## Finding a target effective electron mass among crystals that contain scandium

This search goes through 14 crystals that contain scandium to find one with an effective electron mass of 0.520 mₑ within 0.050 mₑ. Candidates are calculated one by one using PBE in SIESTA 5.4.2.

Here are the band gaps of the candidates, all from earlier calculations.

```
candidate     structure  band gap (eV)
SrScGaO4           I4mm           3.11
ScAuF4             R-3m           0.77
YScInN3            Cmmm           0.57
ScGaN2             R-3m           1.48
YScGaN3            P3m1           0.82
Y2ScAlO6         P4/mmm           2.40
ScGa2InO6          P3m1           1.69
LuScAl2O6         I-42m           3.05
ScInN2             C2/m           1.36
Li2ScSbS4          C2/m           1.22
Sc2Si2O7           C2/m           4.31
ScAlIn4N6            Cm           0.82
Sc2GaN3            Immm           0.85
LaLu5ScAlO12         Cm           3.82
```

Earlier results for crystals that contain scandium show that those with a larger band gap mostly have a larger effective electron mass. We use this to guide the choice.

1. First we calculate SrScGaO4 and get 1.099 mₑ.
2. The value is above the target, so we go to a smaller band gap. ScGaN2, with 1.48 eV, gives 0.515 mₑ.

This is the crystal we were looking for, so the search stops here.